This search finds the share of Te replaced by Se that gives TaNbTe8 (P422) a mean nearest-neighbour distance of 2.55 Å, within 0.02 Å. Each run is a PBEsol calculation in Quantum ESPRESSO. The accessible settings are limited to 0, 37.5, 50, 87.5 and 100 %.

At 87.5 %, the first run yields 2.61 Å.
One run cannot show the direction for a value above the target. A run at 100 % is added and gives 2.56 Å.
This is within the tolerance, so the search ends.